Which of 13 crystals that contain selenium has a band gap of 2.58 eV, within 0.10 eV? We calculate the band gap with PBE+D3(BJ) in CP2K, one candidate at a time. The structures used here were relaxed beforehand with r2SCAN, another method.

The table below gives the mean atomic mass of each candidate, which we know beforehand.

```
candidate,mean atomic mass (u)
Rb2Li2SeS (P4mm),49
Cd3SeS2 (P3m1),80
Rb2Li2SeS (Pmm2),49
RbLiSe (P4/nmm),57
GaAgSe2 (I-42d),84
Cd3Se2S (R3),88
Si3GeSeN4O (P1),31
Cd3Hg2Se2S3 (R3m),99
LiInSe2 (I-42d),70
Sr2H3Se6N (P-62m),56
Zn3TeSeS (P3m1),72
RbCuSe (half-Heusler),76
Hg3SeS2 (P3m1),124
```

When we look at earlier results for crystals that contain selenium, a higher mean atomic mass tends to go with a smaller band gap. That gives us a sensible way to choose.

Our first calculation is for Sr2H3Se6N, with a result of 0.00 eV. Too low. The next candidate should have a lower mean atomic mass, so we take Si3GeSeN4O, at 31 u, and get 3.62 eV. We are above the target, so we go to Rb2Li2SeS (P4mm), whose mean atomic mass of 49 u is higher. This gives 2.56 eV. This is within the tolerance of the target, so this crystal is the one we were looking for.